Which of 13 crystals that contain magnesium has an effective electron mass of 0.083 mₑ, to within 0.020 mₑ? We calculate the effective electron mass for one candidate at a time, using PBE in SIESTA 5.4.2.

Earlier calculations provide the following values of the minimum direct gap for the candidates.

```
candidate	structure	minimum direct gap (eV)
Mg3Te2Se	P6_3mc	2.002
BaMgSeO	Pm	1.954
SrMgS2	R-3m	3.016
Mg2Pb2Te3Se	Fmm2	1.384
Mg2SeS	Cm	2.807
MgZn5Hg2Te8	P3m1	0.462
Ba2Li2Mg2O5	P-3m1	2.036
SrMgF4	R-3m	6.032
MgZn2CdO4	P-42m	0.900
LuMgAlO4	I4mm	1.565
Mg2Cd2HgSe5	P3m1	0.504
MgZn4S5	R3m	2.313
MgZn2O3	P3m1	1.382
```

In earlier results for crystals that contain magnesium, the minimum direct gap and the effective electron mass mostly rise together, with a larger minimum direct gap going with a larger effective electron mass. This tells us which candidate to pick.

Our first calculation is for MgZn4S5, and it gives 0.183 mₑ. The result is above the target, so the next candidate should have a smaller minimum direct gap. We choose Mg2Pb2Te3Se, with 1.384 eV, and get 0.447 mₑ. This time the rule of thumb fails: Mg2Pb2Te3Se is further from the target than before. So minimum direct gap is not all that counts, and we keep going. Since the value is too high, we look for a smaller minimum direct gap. MgZn5Hg2Te8 has 0.462 eV, and its result is 0.053 mₑ. The last two results define a straight line that reaches the target at a minimum direct gap of about 0.532 eV. Mg2Cd2HgSe5, with 0.504 eV, is the closest of the remaining crystals, and it gives 0.087 mₑ. This lies within the tolerance, so we have found our crystal after four runs.